In this exercise we ask at which biaxial strain in the (100) plane the mean nearest-neighbour distance of Mg3Zn5O8 (Cm) reaches 1.962 Å, within 0.001 Å. We answer the question with rigid-ion Morse calculations in LAMMPS. The set of possible settings is fixed: runs can be made at -2.25, -1.5, -0.75 and 0 %, but not at any other value.

A first run at 0 % gives a value of 1.966 Å.

Our current result is too high, and we know that stretching a crystal usually moves its atoms apart. This tells us which side of the range to search, and the next run, with -0.75 %, gives 1.962 Å.

This result is within the tolerance, which completes the search.